## Screening crystals of four elements by effective electron mass

The task is to find which of 11 crystals of four elements has an effective electron mass of 0.9 mₑ, within 0.1 mₑ. We calculate the effective electron mass for one candidate at a time with r2SCAN in VASP.

Here are the band gaps of the candidates, all from earlier calculations.

| candidate | band gap (eV) |
|---|---|
| Al3Ga2Sb4As (Imm2) | 0.855 |
| ScAlCu2O4 (C2/m) | 2.289 |
| KZr2AlO6 (Amm2) | 3.628 |
| Zr3TiCo4Sb4 (P-43m) | 1.127 |
| Zn2Hg3Se2S3 (Cm) | 0.376 |
| Al5SbAs2P2 (Imm2) | 1.220 |
| Al3GaCu4O8 (C2/m) | 2.020 |
| Sc6Al3InN10 (Amm2) | 0.755 |
| Zr3SiGe2N8 (Pm) | 2.425 |
| KSeCN (Pbcm) | 4.053 |
| LuAlGa2S6 (R3) | 1.578 |

The choice is guided by what earlier results show for crystals of four elements: where the band gap is larger, the effective electron mass is mostly larger as well.

First we calculate Al5SbAs2P2 and get 0.4 mₑ. The value is below the target, so we go to a larger band gap. ScAlCu2O4, with 2.289 eV, gives 0.7 mₑ. Too low. We pick KZr2AlO6, whose band gap is larger at 3.628 eV, and obtain 0.6 mₑ. The result for KZr2AlO6 breaks the rule of thumb, a reminder that the band gap is not the only factor. The search continues. We are below the target. The next crystal, KSeCN, has a larger band gap (4.053 eV) and gives 0.8 mₑ. This crystal meets the target of 0.9 mₑ within the tolerance, so we stop after four runs.